## Locating the share of In replaced by Al that gives GaIn3Sb2As2 (Pmm2) a chosen lattice parameter a

Calculations with PET-MAD-S 1.6, run in UPET, are used to find the share of In replaced by Al at which GaIn3Sb2As2 (Pmm2) has a lattice parameter a of 4.36 Å to within 0.01 Å. Only the following settings can be calculated: 0, 33.3, 66.7 and 100 %.

Starting at 66.7 % gives 4.25 Å.

The result falls short of the target. To find the direction, a second run is made at 100 %, which gives 4.18 Å.

The straight line through the two most recent runs meets the target at about 14 %. At 0 %, the nearest setting, the result is 4.36 Å.

That is close enough to 4.36 Å, and the search finishes here.